**Locating the strain along [001] under uniaxial stress at which BeS (zinc blende) reaches a set band gap**

The question for BeS (zinc blende) is which strain along [001] under uniaxial stress gives a band gap of 4.68 eV within 0.02 eV. Runs with PBE0@PBE in GPAW settle it. The crystal structures had been relaxed with PBE before these calculations. Runs are possible only at -3, -2, -1 and 0 %, so the answer is limited to these settings.

A first run at 0 % yields 4.80 eV.

Run one was made at the edge of the available settings. Its value was too high, which leaves settings on one side only. Setting -1 % comes next and gives 4.68 eV.

This is within the tolerance, so the search stops here.